Effect of biaxial strain in the (001) plane on the in-plane stress of Fe2Co2NiPt (P4mm)

At which biaxial strain in the (001) plane does the in-plane stress of Fe2Co2NiPt (P4mm) reach 2.677 GPa, within 0.300 GPa? Calculations with MACE-MPA-0 in MACE 0.3.16 answer this. Values are available at -2.4, -1.2, +1.2 and +2.4 %. Other settings have no entries.

First run: at -1.2 %, -1.247 GPa. Because more stretching needs more tensile stress, a value that is too low calls for a move to +1.2 %. The run with +1.2 % gives 1.344 GPa. A linear estimate places the target at about +2.4 %. So the next run is at +2.4 %, which gives 2.771 GPa. This matches the target of 2.677 GPa within the tolerance. The search stops after three runs.